**Finding the biaxial strain in the (10-10) plane that gives GaP (wurtzite) a target minimum optical phonon frequency**

The task is to find the biaxial strain in the (10-10) plane that gives GaP (wurtzite) a minimum optical phonon frequency of 75.40 cm⁻¹, to within 0.40 cm⁻¹. The runs use PBEsol in VASP. Calculations are available only at the following settings: -2, -1, 0, +1 and +2 %.

The first run, at 0 %, gives 73.40 cm⁻¹.

This is too low, and one run does not show which way to go. A second run at +2 % gives 77.02 cm⁻¹.

Drawing a straight line through the last two results puts the target near +1.1 %. At the nearest setting, +1 %, the result is 75.23 cm⁻¹.

That falls within the tolerance, which ends the search. It took three runs in total.